Among 13 crystals of space group P6/mmm that contain tin, a crystal with a volume per atom of 17.71 Å³ ± 1.00 Å³ is sought. Candidates are calculated one by one with PBE in VASP 6.6.1.

For all candidates the mean atomic mass is available in advance, as listed below.

```
candidate  mean atomic mass (u)
Ru2Sn                       107
Mg3SnN2                      37
Os2Sn                       166
Si2Sn5                       93
GeSn2O3                      60
Hf2SnS3                      95
ScSn3Se                      96
Sn2Pb                       148
Ti2Sn                        71
Rb4Sn                        92
Sn2H3Br                      53
Sn3C5                        52
PdSn2Se5                     92
```

For crystals of space group P6/mmm that contain tin, earlier results indicate that the volume per atom is mostly larger when the mean atomic mass is higher. This is used to select candidates.

Run 1: Mg3SnN2, volume per atom 14.30 Å³.

The value is below the target. The next candidate, Sn3C5, has a higher mean atomic mass (52 u) and gives 14.81 Å³.

The straight line through the two latest results reaches the target near a mean atomic mass of 137 u. The nearest candidate left is Sn2Pb, at 148 u, which gives 29.91 Å³.

By a linear estimate, the target corresponds to a mean atomic mass of roughly 70 u. Of those left, Ti2Sn, at 71 u, is the closest and yields 18.33 Å³.

This meets the target within the tolerance, and the search among the crystals ends here.